Selecting one of the crystals of space group Fd-3m by its band gap

The search covered 12 crystals of space group Fd-3m, and the aim was a band gap of 6.860 eV, within 0.200 eV. The band gap was obtained for each candidate in turn with GLLB-SC in GPAW. The crystal structures had been relaxed beforehand with PBEsol. The table below lists the mean atomic mass of the candidates, which was known before the search began.

```
candidate  mean atomic mass (u)
SnS2                      60.94
AlTlO2                    65.84
SiO2                      20.03
Sn3N4                     58.88
Pb2SeS                   131.36
Nb2Cd2O7                  47.51
TiO2                      26.62
RbAlO2                    36.11
Ta2Cd2O7                  63.52
MgZnSe2                   61.91
ScGaN2                    35.67
CO2                       14.67
```

Among crystals of space group Fd-3m, a higher mean atomic mass had mostly gone with a smaller band gap in earlier results. The choice of candidates followed this trend.

The search began with ScGaN2, which gave 2.976 eV. The result fell short of the target, and a candidate with a lower mean atomic mass was chosen, CO2 at 14.67 u. This gave 6.788 eV. This crystal matched the target, and the search was complete after two runs.